One at a time, 10 films with (100) faces are calculated with PBEsol in GPAW until one reaches an electron affinity of 4.1 eV, within 0.1 eV.

From earlier calculations, the candidates have the following band gaps:

| candidate | crystal structure | film | band gap (eV) |
|---|---|---|---|
| CuSbS2(100) | Pnma | 9.0 Å | 0.3 |
| PbSnS2(100) | C2/m | 20.6 Å | 0.4 |
| YPO4(100) | – | 10 Å, O at the surface | 5.0 |
| KLaTiO4(100) | P4/nmm | 3.8 Å | 3.6 |
| Ga2In3Sb5(100) | C2 | 10.1 Å | 0.8 |
| Sc3In2N5(100) | C2/m | 14.0 Å | 0.3 |
| Al2In3As5(100) | Imm2 | 6.3 Å | 0.4 |
| ZrTiO4(100) | I-4m2 | 5.8 Å | 2.6 |
| SrAgSF(100) | P4/nmm | 8.1 Å | 0.9 |
| Cd2Hg3Te4Se(100) | Imm2 | 4.6 Å | 1.5 |

Earlier results for films with (100) faces show that a larger band gap mostly goes with a smaller electron affinity. This guides the choice.

For YPO4(100), the first candidate, the electron affinity comes out as 2.3 eV. This is too low, so the next candidate has a smaller band gap: Cd2Hg3Te4Se(100), at 1.5 eV. It gives 3.7 eV. Below the target. Next is Ga2In3Sb5(100), whose band gap is smaller at 0.8 eV, giving 4.1 eV. With this result, the crystal sought is found after three runs.